### Finding the biaxial strain in the (001) plane that gives Ti4CN3 (C2/m) a target density

We looked for the biaxial strain in the (001) plane that brings the density of Ti4CN3 (C2/m) to 5.119 g/cm³ (tolerance 0.009 g/cm³), calculating with MACE-MPA-0 in MACE. We can carry out calculations at 0, +0.75, +1.5 and +2.25 %, and at no other settings.

The first run, at 0 %, gives 5.287 g/cm³. The current value is too high. As stretching a crystal usually lowers its density, +0.75 % is the sensible next step, and it gives 5.228 g/cm³. From the last two runs, a linear estimate gives roughly +2.14 %. The run at +2.25 %, the closest available, yields 5.113 g/cm³. That falls within the tolerance, which ends the search after three runs.